It was to be found at which share of Se replaced by Te the volume per atom of Ga3InSeS3 (P3m1) comes to 24.433 Å³, within 0.070 Å³. For this, calculations were run with PBE+D3(BJ) in the unnamed plane-wave code. The answer has to be looked for among 0, 33.3, 66.7 and 100 %, since runs are possible at these settings only.

The first run, at 0 %, gave 23.548 Å³. Since the first run already used an extreme setting and its value came out too low, the search could only continue in one direction. The next run was made at 33.3 %, which gave 24.038 Å³.

A straight line through the last two runs reaches the target at about 60 %. The nearest available setting, 66.7 %, was run next and gave 24.478 Å³. The target of 24.433 Å³ is met within the tolerance, so no further runs were needed.